Finding the biaxial strain in the (111) plane that gives ZnO (zinc blende) a chosen lattice thermal conductivity at 300 K

For ZnO (zinc blende), the lattice thermal conductivity at 300 K should reach 50.76 W/(m K), within 0.60 W/(m K). The task is to find the biaxial strain in the (111) plane at which this happens. Each run is a PET-OMAD-S calculation in UPET 0.3.1. Runs are possible only at the following settings: 0, +1.5, +3 and +4.5 %.

The first calculation is at 0 %. The result is 52.59 W/(m K).

A value above the target at the end of the range leaves only one direction open. The run with +1.5 % comes next and gives 51.02 W/(m K). This value is close enough to 50.76 W/(m K). No further runs are needed.